### Finding the share of Cu replaced by Ag that gives CuGePS (R3m) a desired density

The question addressed here is at which share of Cu replaced by Ag the density of CuGePS (R3m) reaches 4.63 g/cm³, within 0.02 g/cm³, and it is answered by PBEsol calculations in the unnamed code. Calculations are available only at 0, 25, 50, 75 and 100 %, so the answer can be given only in terms of these settings.

At 75 %, the initial run produces 4.71 g/cm³.

This value is above the target, and to find out which way to proceed a second run is made at 25 %, which gives 4.57 g/cm³.

A linear estimate based on the last two runs puts the target near 46 %. Since the closest setting available is 50 %, the run is made there, with a result of 4.64 g/cm³.

The result is thus within the tolerance, which concludes the search after three runs.